**ZrTi3O8 (C2/m): share of Ti replaced by Hf required for a given band gap**

Calculations with optB88-vdW in SIESTA 5.4.2 were used to find at which share of Ti replaced by Hf the band gap of ZrTi3O8 (C2/m) came to 2.159 eV, within 0.090 eV. The runs were restricted to the following settings: 0, 33.3, 66.7 and 100 %.

At 100 %, the starting point, the result was 3.613 eV. The value from the first run was too high, and that run had already used a setting at the limit of the range. This left settings on one side only. The run with 66.7 % gave 2.431 eV. Since the previous step had not gone far enough, the next run went on to 33.3 %. It gave 2.100 eV. The result lay within the tolerance around the target of 2.159 eV, so no further run was made. Interpolating between the runs, exactly 2.159 eV would have been reached at about 39.3 %.